Finding the right share of Si replaced by Ru for a chosen lattice parameter a in Si2N2O (Cmc2_1)

At which share of Si replaced by Ru does the lattice parameter a of Si2N2O (Cmc2_1) reach 9.2616 Å, to within 0.0200 Å? Calculations with r2SCAN+rVV10 in the unnamed code can answer that. The search is confined to 0, 6.25, 12.5 and 25 %, as these are the only settings at which runs can be made.

At 12.5 %, the starting point, the result is 9.0929 Å.

This lies below the target. A second run at 25 % is needed to find the direction, and it gives 9.2574 Å.

That is within the tolerance, so the search ends after two runs.